Calculations with r2SCAN in the unnamed plane-wave code are used to find the share of Li replaced by Na for which Li3TaSe3S (R3m) attains a maximum zone-centre vibration frequency of 443 cm⁻¹, to within 1 cm⁻¹. The settings considered here are restricted to 0, 33.3, 66.7 and 100 %.

A first calculation at 100 % gives 424 cm⁻¹.

The first calculation used the setting at one end of the range and gave a value below the target. The search was accordingly restricted to the remaining side, where 33.3 % yielded 443 cm⁻¹.

This lies within the tolerance, and the search was concluded after two runs.